### Mean nearest-neighbour distance of Ca2ZrSnO6 (P4/mmm) as a function of pressure

This search looks for the pressure at which the mean nearest-neighbour distance of Ca2ZrSnO6 (P4/mmm) comes to 2.207 Å, to within 0.002 Å. PBE calculations, run in VASP. We can compute at 0, 2.5, 5, 7.5 and 10 GPa, and at no setting in between.

First run at 2.5 GPa gives 2.195 Å.

Current result: too low. Because pressure usually brings the atoms closer together, 0 GPa is the setting to try next. The run gives 2.207 Å.

The target is met within tolerance after two runs. No further runs.